**Screening of crystals of space group Pm by longitudinal speed of sound**

We search 11 crystals of space group Pm for a longitudinal speed of sound of 4.5 km/s, within 0.1 km/s, calculating one candidate at a time with GFN1-xTB in tblite 0.8.0.

The following table gives each candidate with its mean nearest-neighbour distance, taken from earlier calculations.

| candidate | mean nearest-neighbour distance (Å) |
|---|---|
| AlGa3In2P6 | 2.430 |
| SiGe4Sn2Pb | 2.552 |
| AlGa2In3P6 | 2.447 |
| AlGa2InAsP3 | 2.419 |
| AlGaAsP | 2.403 |
| In8As5P3 | 2.596 |
| Al3BAs2P2 | 2.227 |
| Si7Sn | 2.424 |
| Si5Sn3 | 2.443 |
| Nb2Mo2Se3S3 | 2.520 |
| Si5Ge6Sn | 2.463 |

For crystals of space group Pm, earlier results indicate that the longitudinal speed of sound is mostly lower where the mean nearest-neighbour distance is larger. The choice of candidates follows this. A first calculation for In8As5P3 gives 3.9 km/s. This lies below the target. With its smaller mean nearest-neighbour distance of 2.552 Å, SiGe4Sn2Pb is calculated next and gives 4.0 km/s. The result falls short of the target. The next candidate therefore has a smaller mean nearest-neighbour distance: Nb2Mo2Se3S3 (2.520 Å), which gives 4.3 km/s. A straight line through the last two results puts the target at a mean nearest-neighbour distance of about 2.499 Å. Of the remaining candidates, Si5Ge6Sn comes nearest (2.463 Å) and gives 5.5 km/s. After four runs, the search was closed without finding the sought crystal. The results indicate that a match requires mean nearest-neighbour distance from 2.463 Å to 2.520 Å. None of the candidates not yet computed lies within these bounds. The best result was 4.3 km/s, obtained for Nb2Mo2Se3S3.